Which of 12 crystals of three elements has a minimum direct gap of 1.24 eV, within 0.10 eV? We calculate the minimum direct gap with PBE in SIESTA, one candidate at a time. Before these calculations, we relax the crystal structures with PBEsol.

The following table lists the mean atomic mass of each candidate, which is known beforehand.

```
candidate	mean atomic mass (u)
ZnGeN2 (Pna2_1)	41.51
Ga2InP3 (Imm2)	57.86
AlB2N3 (P3m1)	15.10
In2Si2O7 (C2/m)	36.16
LiNbO3 (Amm2)	29.57
TlBiS2 (R-3m)	119.37
AlB2N3 (Cmc2_1)	15.10
ScNbO4 (P2_1)	33.64
ScIn2N3 (Cmc2_1)	52.77
HfSi6C7 (R3m)	30.79
ZnSiAs2 (I-42d)	60.83
NaNbO3 (R3c)	32.78
```

The choice of the next candidate follows a trend seen in earlier results for crystals of three elements: a higher mean atomic mass mostly comes with a smaller minimum direct gap. We take AlB2N3 (Cmc2_1) first and obtain a minimum direct gap of 4.41 eV. Too high a value calls for a higher mean atomic mass. With 60.83 u, ZnSiAs2 fits, and its calculation yields 1.26 eV. With this crystal the search reaches its goal. It takes two runs in all.